### Crystals that contain oxygen screened for a target density

Which of 10 crystals that contain oxygen has a density of 4.1 g/cm³, within 0.1 g/cm³? To answer this, the density was calculated for one candidate at a time with PBE in VASP 6.6.1.

For each candidate, the known mean atomic mass is given in the following table.

```
candidate      structure  mean atomic mass (u)
Be5CdO6               Cm                  21.1
SiCO4               P321                  17.3
TiNbSn2O6         P4/mmm                  47.4
Hf4Ti2SiGeO16       Pmmm                  48.6
KTlO2               R-3m                  68.9
LiPtClO6            P312                  37.1
Zr4HfO10            R-3m                  46.9
Ba2Tl2CuO6        I4/mmm                  76.6
LiTiO2          I4_1/amd                  21.7
CaCuSnO4            I4mm                  40.9
```

The choice of candidates was guided by earlier results for crystals that contain oxygen, in which those with a higher mean atomic mass mostly show a higher density. Calculation starts with Hf4Ti2SiGeO16, which gives 7.2 g/cm³. Too high. A crystal with a lower mean atomic mass is chosen, SiCO4 (17.3 u), and gives 2.5 g/cm³. The linear estimate based on the last two results is a mean atomic mass of about 28.0 u. Of the candidates not yet calculated, LiTiO2 (21.7 u) lies nearest and yields 4.1 g/cm³. Thus LiTiO2 is the crystal sought, with 4.1 g/cm³, found in three runs.